Target: an in-plane stress of 1.18 GPa (tolerance 0.30 GPa) for NiPd2PtSi2 (P-4m2), to be reached by adjusting the biaxial strain in the (100) plane. Method PET-OMat-S, code UPET. Runs are possible at -1.5, -0.75, +0.75 and +1.5 % only.

At -0.75 %, the result is -1.63 GPa. Value too low. The correction follows from the fact that more stretching needs more tensile stress, so +1.5 % is run next and gives 2.58 GPa. A linear estimate from the last two runs puts the target near +0.75 %. The next run is at +0.75 %, the closest setting available, and gives 1.37 GPa. This matches the target within tolerance. Three runs in total.